**A target minimum direct gap among crystals that contain selenium**

The search covers 12 crystals that contain selenium. Target: a minimum direct gap of 2.34 eV, within 0.05 eV. Each candidate is calculated in turn, with PBE0 in PySCF. The geometries are PBE+D3(BJ)-relaxed. The mean atomic mass of all candidates is already at hand:

```
candidate	mean atomic mass (u)
TaInSe2S2 (Pm)	86.31
Al2Se2BrCl (Pmm2)	54.54
GaSe (P-6m2)	74.35
Mo2SeS3 (P3m1)	61.18
MoSeS (P-6m2)	68.99
InSe (C2/m)	96.90
WMoTe2Se2 (P3m1)	115.49
Ga4TeSe2S (P3m1)	74.56
SiSeS (P3m1)	46.37
ZnSe (P4/nmm)	72.18
ZnSe (wurtzite)	72.18
In4Se3S (P3m1)	91.03
```

Among crystals that contain selenium, a higher mean atomic mass mostly goes with a smaller minimum direct gap. Earlier results show this. The choice of candidate follows it.

First up: SiSeS, with a calculated minimum direct gap of 3.03 eV. Too high. ZnSe (P4/nmm), with a higher mean atomic mass of 72.18 u, comes next. It yields 2.96 eV. The value lies above the target. A candidate with a higher mean atomic mass is needed. InSe, at 96.90 u, gives 2.32 eV. This is the crystal that was looked for. The search took three runs.